**Dependence of the band gap of Al2SbAs (R3m) on biaxial strain in the (0001) plane**

At what biaxial strain in the (0001) plane does Al2SbAs (R3m) have a band gap of 0.463 eV, within 0.007 eV? Calculations with LDA in VASP answer this. Of all possible settings, only -1.5, -0.75, 0, +0.75 and +1.5 % are covered by calculations.

A first calculation at 0 % returns 0.431 eV. Since one run cannot show the direction, a second is made at −0.75 % after this low value. It returns 0.466 eV. The run at −0.75 % gives 0.466 eV, which meets the target. In total two runs were needed. Interpolation between the runs places an exact 0.463 eV at roughly −0.686 %.